# Finding the pressure that gives CdS (wurtzite) a target maximum zone-centre phonon frequency without LO shift

The aim here is to find the pressure at which CdS (wurtzite) has a maximum zone-centre phonon frequency without LO shift of 308.95 cm⁻¹, within 1.00 cm⁻¹, using PBEsol calculations in Quantum ESPRESSO 7.5. No intermediate settings are available, as runs are limited to 0, 1, 2 and 4 GPa.

At 0 GPa, the initial run yields 295.47 cm⁻¹. With the first run at the limit of the range giving too low a value, the remaining settings all lie on one side of it. Of these, 1 GPa is taken next. The result is 302.07 cm⁻¹. Drawing a straight line through the two most recent points suggests about 2.0 GPa. The closest setting that can be used is 2 GPa, yielding 308.87 cm⁻¹. As this falls within the tolerance, the search is complete after three runs.